Calculations with vdW-DF-cx, carried out in SIESTA, are used to find the pressure at which La2O3 (P-3m1) has a density of 6.799 g/cm³, to within 0.020 g/cm³. At settings other than 0, 2, 4, 6 and 8 GPa, no runs could be done.

The first run, at 4 GPa, gives 6.908 g/cm³. It is known that pressure raises the density. With the current value too high, the search therefore moves to 0 GPa, where the result is 6.690 g/cm³. A linear estimate from the last two results places the target near 2.0 GPa. The run is made at 2 GPa, the closest available setting, and yields 6.797 g/cm³. The value 6.797 g/cm³, obtained at 2 GPa, meets the target after three runs.